## Finding the number of layers that gives WTeS (P6_3mc) the wanted energy above the bulk

At which number of layers does the energy above the bulk of WTeS (P6_3mc) come to 0.81 J/m², within 0.01 J/m²? We answer this with PBE+D3(BJ) calculations in GPAW. We can only run the calculation at 1, 2, 3 and 4 layers.

At 3 layers, the first run gives 0.87 J/m². This is above the target, and one point is not enough to show which way to move. A second run at 2 layers gives 0.82 J/m². This is close enough to the target of 0.81 J/m², and the search ends after two runs.